Which of 12 crystals that contain tin reaches a minimum direct gap of 5.27 eV, within 0.10 eV, is settled by calculation. With PBE in the unnamed plane-wave code, the candidates are treated one at a time.

Earlier calculations give the formation energy of every candidate. These values are collected in the following table.

| candidate | formation energy (eV/atom) |
|---|---|
| Si2GeSnO8 (C2) | -2.098 |
| Sr2TiSnO6 (P4/mmm) | -2.636 |
| ZrGe3Sn2O9 (P-3m1) | -1.414 |
| Rb2SnF6 (P-3m1) | -2.739 |
| Hf2SiSnO8 (I-4m2) | -2.686 |
| Mg4SiGeSn2O12 (R3) | -2.159 |
| HfSnPb2O6 (Pmm2) | -1.925 |
| K2SnPbI6 (P4/mmm) | -0.984 |
| SrHfSnPbO6 (Pmmm) | -2.325 |
| Si3SnO8 (Immm) | -2.223 |
| ZrSnS4 (Imma) | -0.905 |
| Cd4SiGeSn2O12 (R-3) | -1.461 |

Among crystals that contain tin, a higher formation energy has mostly gone together with a smaller minimum direct gap in earlier results, and the search makes use of this.

Starting with Si3SnO8, we find a minimum direct gap of 3.29 eV. The value falls short, so we pick Rb2SnF6, whose formation energy is lower at -2.739 eV/atom. It yields 5.30 eV. Its result lies within the tolerance of the target, so this is the crystal sought, found after two runs.